We search for the pressure at which the lattice parameter c of Ti2NbMo3N6 (P3m1) reaches 15.400 Å within 0.005 Å, computing each run with r2SCAN in the unnamed code. The setup permits runs at 0, 2.5, 5 and 7.5 GPa. No intermediate or further settings enter the calculation.

We begin with a run at 0 GPa. It gives 15.498 Å. So far the value is too high. We know that pressure usually shortens the lattice parameters. The next run therefore uses 5 GPa and returns 15.431 Å. A straight line through the last two runs reaches the target at about 7.3 GPa. The nearest available setting is 7.5 GPa, and it gives 15.399 Å. That meets the tolerance, so no further run is needed.